The 8 candidates are crystals that contain nitrogen, and the aim is an electronic permittivity of 4.847 within 0.090. Calculations use LDA in VASP, one candidate per run. The geometries used here come from an earlier relaxation with PBEsol.

Earlier calculations give the following values of band gap for the candidates.

```
candidate         band gap (eV)
Si5GeN8 (I-4)              3.54
Si3N4 (P6_3/m)             4.15
ScGaInN3 (P3m1)            1.48
Si3N4 (I-43d)              3.93
ScGaN2 (P-4m2)             1.92
AlBN2 (P3m1)               4.04
AlIn2B3N6 (P31m)           2.02
ScInN2 (P-4m2)             1.28
```

Previous results for crystals that contain nitrogen indicate that a larger band gap mostly comes with a lower electronic permittivity. Candidates were chosen with this in mind.

The first candidate is Si3N4 (P6_3/m), with an electronic permittivity of 4.280.

To bring the result up, Si3N4 (I-43d) is calculated next, with a smaller band gap of 3.93 eV. It gives 4.692.

Below target, so the next candidate has a smaller band gap: Si5GeN8 at 3.54 eV, giving 4.845.

This crystal is the one sought, and the search ends.